## Adjusting the strain normal to the plane of NbMnAs2 (P-3m1) by varying the biaxial strain in the (0001) plane

This section shows how the biaxial strain in the (0001) plane needed for a strain normal to the plane of 1.0 % in NbMnAs2 (P-3m1) can be found by calculation. We accept a deviation of 0.2 % and use PBEsol in GPAW 26.7.0. In the present case, a calculation can be run at -2, -1, +1 and +2 % only.

To begin with, we try +2 %, and the result is −2.2 %. Our result is too low, and we use what is known to decide the next step. As a crystal that is stretched in a plane usually gets thinner across it, the appropriate setting is +1 %. With it we obtain −1.1 %.

Assuming a straight line through the two most recent points, we expect the target at about −0.9 %. The run at −1 %, the nearest available setting, gives 1.1 %. This is within the tolerance of the target, so the search ends here after three runs.